It was to be found at which pressure the band gap of Cs3AuTe (P6_3/mmc) comes to 0.3 eV, within 0.1 eV. For this, calculations were run with PBEsol in GPAW. Only 0, 1, 2 and 4 GPa are available as settings for these runs.

A first run was made at 0 GPa and gave 2.0 eV. Since the first run already used an extreme setting and its value came out too high, the search could only continue in one direction. The next run was made at 2 GPa, which gave 1.3 eV.

By a linear estimate through the last two runs, about 4.9 GPa would be needed. At 4 GPa, the nearest setting available, 0.3 eV was obtained. This lies within the tolerance, and the search was stopped after three runs.